The change in volume per atom across lead-doped crystals and a match to the target

The question was which of these 12 lead-doped crystals reaches a change in volume per atom of 0.83 %, give or take 0.20 %. I worked through them one by one with PET-OMAD-S in UPET 0.3.1. From earlier calculations, the distance to the site's neighbours of each candidate is already known:

| candidate | crystal structure | defect | mean distance to neighbours (Å) |
|---|---|---|---|
| La2Al6AgAu | P4mm | Pb-doped, cell of 30 atoms | 2.83 |
| In3Bi3S8 | R-3m | Pb-doped, cell of 28 atoms | 2.92 |
| Ni4Si3Ge | Pm | Pb-doped, cell of 32 atoms | 2.62 |
| Al2In3SbAs4 | Cm | Pb-doped, cell of 30 atoms | 2.75 |
| Sc6FeSb2 | P-62m | Pb-doped, cell of 27 atoms | 3.03 |
| ScAlN2 | C2/m | Pb-doped, cell of 24 atoms | 2.31 |
| Cd6SnSb | P4/mmm | Pb-doped, cell of 32 atoms | 3.17 |
| AlIn2As3 | Imm2 | Pb-doped, cell of 30 atoms | 2.74 |
| NaLiPt4 | F-43m | Pb-doped, cell of 24 atoms | 3.15 |
| BaSnO3 | cubic perovskite | Pb-doped, cell of 35 atoms | 2.93 |
| LiTa2AgO6 | R3 | Pb-doped, cell of 40 atoms | 2.54 |
| AlCuTe2 | I-42d | Pb-doped, cell of 32 atoms | 2.97 |

For lead-doped crystals, previous results suggest that a larger distance to the site's neighbours tends to mean a smaller change in volume per atom, and I picked candidates accordingly.

1. I began with Pb-doped BaSnO3 and found a change in volume per atom of -0.27 %.
2. That was too low. I tried Pb-doped Al2In3SbAs4 next, with a distance to the site's neighbours of 2.75 Å, which is smaller, and found 0.98 %.

So this one fits, and I did not need to look further.